Problem: among 14 crystals that contain niobium, find one with a formation energy within 0.10 eV/atom of -1.48 eV/atom. Method: PBEsol, in VASP, calculating one candidate after another.

Before the search, we gather the mean nearest-neighbour distance of each candidate from earlier calculations into a table.

```
candidate   structure  mean nearest-neighbour distance (Å)
Ta4Nb2C2N          P1                                 2.16
Nb15Al          Pm-3m                                 2.81
HfTi2NbO8          Cm                                 1.90
SrLi2Nb2O7     I4/mmm                                 2.03
TaNbV2O8        P-4m2                                 1.97
CsLaTiNbO6      F-43m                                 2.17
NbCo3Ru2         P3m1                                 2.50
TaNbW2S8         Cmm2                                 2.36
BaNb2PbO6       Fm-3m                                 2.20
KNb2AlO6        I-42m                                 2.02
Nb2O5            Pmmn                                 1.86
Hf4NbN5          R-3m                                 2.22
NbSi5Ge3C3       P3m1                                 2.15
ZrNbSi2Ge2         C2                                 2.63
```

We can be guided by a trend seen before in crystals that contain niobium: those with a larger mean nearest-neighbour distance mostly have a higher formation energy.

We start with ZrNbSi2Ge2. The calculation gives -0.57 eV/atom. The result is above the target. The next candidate should have a smaller mean nearest-neighbour distance, so we take TaNbW2S8 (2.36 Å) and obtain -0.73 eV/atom. Since the value is too high, we look for a smaller mean nearest-neighbour distance. BaNb2PbO6, at 2.20 Å, gives -2.56 eV/atom. Drawing a straight line through the last two points, we expect the target near a mean nearest-neighbour distance of 2.29 Å. The closest remaining candidate is Hf4NbN5, at 2.22 Å, which yields -1.84 eV/atom. At this point the search stops without a match. From the results so far and the rule that guided the search, the crystal we want should have a mean nearest-neighbour distance between 2.22 Å and 2.36 Å, yet none of the untried candidates falls in that range. The closest result came from Hf4NbN5, with -1.84 eV/atom.